# Search among crystals of two elements for a specified density

A density of 7.483 g/cm³, to within 0.300 g/cm³, is sought among 12 crystals of two elements. One candidate at a time is calculated with LDA in VASP 6.6.1. The candidates are listed below together with their known mean atomic mass.

```json
[
  {"candidate": "CaAg3", "structure": "I4/mmm", "mean atomic mass (u)": 90.92},
  {"candidate": "ZrN", "structure": "zinc blende", "mean atomic mass (u)": 52.62},
  {"candidate": "GaSi", "structure": "CsCl type", "mean atomic mass (u)": 48.90},
  {"candidate": "ZrAu", "structure": "CsCl type", "mean atomic mass (u)": 144.10},
  {"candidate": "CeO2", "structure": "rutile", "mean atomic mass (u)": 57.37},
  {"candidate": "Al3Pt", "structure": "P6_3/mmc", "mean atomic mass (u)": 69.01},
  {"candidate": "NiCu4", "structure": "C2/m", "mean atomic mass (u)": 62.58},
  {"candidate": "Fe2Pt3", "structure": "R-3m", "mean atomic mass (u)": 139.39},
  {"candidate": "GeSn", "structure": "R-3m", "mean atomic mass (u)": 95.67},
  {"candidate": "Ge9C", "structure": "R3m", "mean atomic mass (u)": 66.57},
  {"candidate": "CoCu", "structure": "WC type", "mean atomic mass (u)": 61.24},
  {"candidate": "HgTe", "structure": "wurtzite", "mean atomic mass (u)": 164.09}
]
```

The choice is guided by earlier results for crystals of two elements, in which the density is mostly higher where the mean atomic mass is higher.

1. Starting with GaSi, the result is 5.093 g/cm³.
2. Since the result is too low, a higher mean atomic mass is required. The candidate Al3Pt (69.01 u) gives 7.370 g/cm³.

The search is ended here, since this crystal is the one sought. It was found after two runs.